### Looking through crystals that contain magnesium for a set value of elastic constant C33

The question is which of 12 crystals that contain magnesium has an elastic constant C33 of 182.46 GPa, to within 5.00 GPa. The elastic constant C33 is calculated for one candidate at a time with MACE-MPA-0 in MACE 0.3.16.

The formation energy of each candidate is known from earlier calculations:

```
candidate,structure,formation energy (eV/atom)
MgTiBi2O6,R-3,-2.2102
Mg2Mn3AlSe8,R-3m,-0.7330
Mg4ZnS5,I4/m,-1.2407
MgSnTeS,P4/mmm,-0.6191
Mg5Se2S3,R3m,-1.3446
Mg2CdSnSe4,P4/mmm,-0.8033
Mg2NbGeO6,R3,-2.4441
Mg2AlCuS4,I-42m,-1.1089
Mg3Hg2Se5,I-4m2,-0.8297
MgAlGa3CdO8,R3m,-2.2255
Mg3Si2GeSb6,P31m,0.0336
Li2MgPb,P6_3/mmc,-0.2127
```

Among crystals that contain magnesium, a higher formation energy has mostly gone with a lower elastic constant C33 in earlier results. The search uses this as a guide.

A first run on Mg3Si2GeSb6 returns an elastic constant C33 of 55.49 GPa.

Since that is too low, Mg5Se2S3 is run next for its lower formation energy (-1.3446 eV/atom). It gives 83.32 GPa.

Below target, hence a candidate with a lower formation energy: Mg2NbGeO6, with -2.4441 eV/atom, giving 185.69 GPa.

This crystal is the one sought, and the search ends.